SiC (zinc blende): the biaxial strain in the (111) plane needed for a target band gap

Calculations with PBEsol+D3(BJ) in GPAW determine at which biaxial strain in the (111) plane the band gap of SiC (zinc blende) reaches 1.148 eV, to within 0.009 eV. Before these calculations, all structures had been relaxed with PBEsol. Calculations are available only at 0, +1, +2 and +3 %.

At +3 %, the first run yields 1.087 eV. Since the first run sat at the edge of the available settings and fell short of the target, the search can move in one direction only. +2 % comes next and yields 1.143 eV. That result meets the target of 1.148 eV within the tolerance. The search stops after two runs.